## Nitrogen-doped crystals screened by gap between filled and empty levels

The aim was to find which of 13 nitrogen-doped crystals had a gap between filled and empty levels of 0.690 eV, within 0.030 eV. The gap between filled and empty levels was calculated with PBEsol in the unnamed plane-wave code, one candidate at a time.

The change in volume per atom of each candidate was known from earlier calculations and is listed in the table below.

```
candidate    crystal structure                     defect  change in volume (%)
HfTiO4                  P2_1/m  N-doped, cell of 48 atoms                  0.27
Na4SeSO8                  F222  N-doped, cell of 28 atoms                  1.12
CaFe2Si4O12                 C2  N-doped, cell of 38 atoms                 −2.26
MgCdSeS                   Pmm2  N-doped, cell of 32 atoms                 −3.13
InCu7O4                   C2/m  N-doped, cell of 36 atoms                 −1.53
Ba2ZrTiO6                Fm-3m  N-doped, cell of 40 atoms                  0.55
Ba3SrTa2O9              P6_3/m  N-doped, cell of 30 atoms                  0.33
ZrO2                    Pca2_1  N-doped, cell of 24 atoms                  0.68
La2MgHfO6               P2_1/c  N-doped, cell of 40 atoms                  0.39
Ge                    P6_3/mmc  N-doped, cell of 48 atoms                 −2.63
MgZn6CdO8                   Cm  N-doped, cell of 32 atoms                  0.02
Li3AsO4                 Pmn2_1  N-doped, cell of 32 atoms                  0.88
TiSiC2                    P3m1  N-doped, cell of 48 atoms                 −0.45
```

The choice of candidates followed earlier results for nitrogen-doped crystals, in which a larger change in volume per atom mostly came with a larger gap between filled and empty levels. The first candidate was N-doped Li3AsO4, with a gap between filled and empty levels of 0.500 eV. A result that low called for a larger change in volume per atom. The next candidate, N-doped Na4SeSO8, with a change in volume per atom of 1.12 %, gave 0.674 eV. With this result, the crystal that had been sought was found after two runs.